This section follows a search for the pressure that gives SrTiO3 (cubic perovskite) a volume per atom of 11.77 Å³, within 0.02 Å³, the volume per atom being calculated with r2SCAN in VASP. Runs are possible at no settings other than 0, 1.5, 3 and 4.5 GPa, so the question can be answered only to within the spacing of this set.

A first calculation at 1.5 GPa yields 11.89 Å³. It is known that pressure lowers the volume per atom. With the current value too high, this fixes the side on which the search must continue, and the run with 4.5 GPa returned 11.72 Å³. The last two runs, joined by a straight line, suggest that the target is reached at about 3.6 GPa. We therefore take 3 GPa, the nearest setting, and obtain 11.80 Å³. No available setting gives a result within the tolerance. The target 11.77 Å³ falls between the results for the neighbouring settings 3 GPa and 4.5 GPa, yet both remain too far from it. Of these, 3 GPa comes closest, at 11.80 Å³. Interpolating linearly between them, the target would be reached near 3.6 GPa.

The table below summarises the full sequence of runs just described, from the first to the last.

| pressure (GPa) | volume per atom (Å³) |
|---|---|
| 1.5 | 11.89 |
| 4.5 | 11.72 |
| 3 | 11.80 |